The question here is at which strain along [001] under uniaxial stress the birefringence of BN (zinc blende) reaches -0.0114, within 0.0020, and we answer it with r2SCAN calculations in the unnamed plane-wave code. Now, runs can be done at -1, 0, +1 and +2 %, but not at any other setting.

First we try 0 %. That gives 0.0000. That is too high, and from a single run we can't tell which way to move, so the second run goes at +2 %. It gives 0.0253. From the last two runs, a straight line suggests about -0.9 %. So -1 % is next, being the nearest we have, and it comes out at -0.0123. That result is within the tolerance, and the search ends.